Sought: the strain along [100] under uniaxial stress that gives MgCd3Se4 (Amm2) a mean nearest-neighbour distance of 2.6143 Å, within 0.0006 Å. All runs were made with r2SCAN in VASP 6.6.1. No settings other than -3, -1.5, 0, +1.5 and +3 % were considered in the calculations.

At 0 %, the first run yields 2.6171 Å.

The next run used -1.5 %, which gave 2.6141 Å. This setting was chosen on the side indicated by physics, since stretching a crystal usually moves its atoms apart and the preceding value was too high.

This value lies within the tolerance, so the search was concluded after two runs.

Interpolation between the runs places the exact value of 2.6143 Å at about -1.40 %.